We look for the biaxial strain in the (001) plane that brings the mean nearest-neighbour distance of Ba2NbRuO6 (P4/mmm) to 2.1828 Å, to within 0.0010 Å, with PBE calculations run in VASP. The available settings are 0, +1, +2 and +3 %, and no others.

We start at 0 % and obtain 2.1732 Å. So far the result is too low, and stretching a crystal usually moves its atoms apart. The search therefore moves to +1 % and obtains 2.1824 Å. The result is close enough to 2.1828 Å, and the search ends here.